The task is to find the biaxial strain in the (010) plane at which Ga6SbAs2P3 (Cm) has a mean nearest-neighbour distance of 2.4057 Å, to within 0.0020 Å. The calculations use PBEsol in VASP. Only the following settings are available for runs: -1, 0, +1 and +2 %.

We begin at 0 % and obtain 2.3937 Å.

At this stage the value is too low. Physics helps with the next step: stretching a crystal usually moves its atoms apart. We therefore choose +2 %, which gives 2.4186 Å.

Drawing a straight line through the last two results, we expect the target near +1.0 %. We run at +1 %, the closest setting available, and obtain 2.4065 Å.

Since this is within the tolerance, the search is finished after three runs.